The study seeks the pressure at which AlTl3 (P-6m2) has a Fermi velocity of 8.703 ×10⁵ m/s, within 0.020 ×10⁵ m/s. We run PBE in SIESTA to find it. Runs are available at 0, 0.5, 1 and 2 GPa and at no other setting.

We start at 0 GPa and obtain 8.569 ×10⁵ m/s. The opening run at the edge of the range returns a value below the target. That leaves settings on one side only, and 1 GPa comes next, with a result of 8.839 ×10⁵ m/s.

From the last two runs, a linear estimate puts the target at about 0.50 GPa. The run at 0.5 GPa, the nearest available setting, returns 8.708 ×10⁵ m/s. The value is close enough to the target, so the search concludes after three runs.